We want to find the share of Ga replaced by Al that brings the lattice parameter c of Ga5InN6 (Cm) to 5.1394 Å, give or take 0.0070 Å, using PET-MAD-S 1.6 in UPET. Runs can be done at 0, 20, 60, 80 and 100 %, but not at any setting in between or beyond.

The search begins at 0 %, with a result of 5.2723 Å. The value from the first run, taken at one end of the settings, is too high. Settings on one side are all that is left to try. Next comes 20 %, giving 5.2405 Å. A straight line through the last two runs reaches the target at about 84 %. The nearest available setting is 80 %, which gives 5.1536 Å. That moved in the right direction without getting there, so we go on to 100 % and get 5.1184 Å. The target of 5.1394 Å sits between the results of two neighbouring settings, 80 % and 100 %, but neither result is close enough. 80 % is the nearer of the two, with 5.1536 Å. Joining the two results with a straight line gives an estimate of about 88 %.